### Choosing the biaxial strain in the (001) plane for a target density in ZrH (P4_2/mmc)

For ZrH (P4_2/mmc), we search for the biaxial strain in the (001) plane that gives a density of 5.87 g/cm³, with a tolerance of 0.01 g/cm³. The calculations use r2SCAN in VASP. The available settings are -0.8, 0, +0.8 and +1.6 %. Nothing in between can be computed.

The first run, at -0.8 %, gives 5.89 g/cm³. A value that is too high has to be corrected, and because stretching a crystal usually lowers its density, the correction means going to 0 %. That run gives 5.84 g/cm³. No available setting hits the target. The settings -0.8 % and 0 % are neighbours, and 5.87 g/cm³ falls between their results without either coming close enough. The best we have is -0.8 %, which gives 5.89 g/cm³. Interpolating linearly between them, the target would be reached at about -0.48 %.